# Finding a target band gap among crystals of space group R-3c

We search among 9 crystals of space group R-3c for one with a band gap of 6.02 eV. A difference of 0.20 eV is allowed. Each candidate is calculated in turn with AM05 in SIESTA 5.4.2. The table gives the known mean atomic mass of each candidate.

```
candidate  mean atomic mass (u)
Al2O3                      20.4
In2O3                      55.5
Ga2O3                      37.5
LaVO3                      47.6
SrNbO3                     45.7
ScBO3                      20.8
Ga2Se3                     75.3
TiBO3                      21.3
GaBO3                      25.7
```

Earlier results for crystals of space group R-3c show a pattern. Those with a higher mean atomic mass mostly have a smaller band gap. We use this to choose the next candidate.

1. We begin with TiBO3 and obtain 0.00 eV.
2. This is too low. So we pick a crystal with a lower mean atomic mass: Al2O3, with 20.4 u. It gives 5.93 eV.

The result is close enough to 6.02 eV, and the search stops here.